Selection of a crystal from elemental crystals by its elastic constant C11

Among 11 elemental crystals, one with an elastic constant C11 of 291.5 GPa is sought. The tolerance is 10.0 GPa. Calculations use PW91 in SIESTA and cover one candidate per run.

Known values of the volume per atom from earlier calculations are listed for all candidates.

| candidate | structure | volume per atom (Å³) |
|---|---|---|
| In | bcc | 28.2 |
| Ag | fcc | 18.1 |
| Zr | P6/mmm | 23.0 |
| Mn | bcc | 10.9 |
| Ti | P6/mmm | 17.2 |
| Ir | fcc | 14.6 |
| Nb | bcc | 18.1 |
| Ni | fcc | 10.8 |
| Co | fcc | 10.9 |
| Li | bcc | 19.9 |
| Ta | P6/mmm | 18.5 |

Guide for the search: earlier results for elemental crystals. In these, the elastic constant C11 is mostly lower where the volume per atom is larger.

The search starts with Mn. The calculated elastic constant C11 is 257.7 GPa.

Since the value is too low, Ni follows. Its volume per atom of 10.8 Å³ is smaller. The calculation gives 293.0 GPa.

The tolerance is met. This crystal is the result of the search.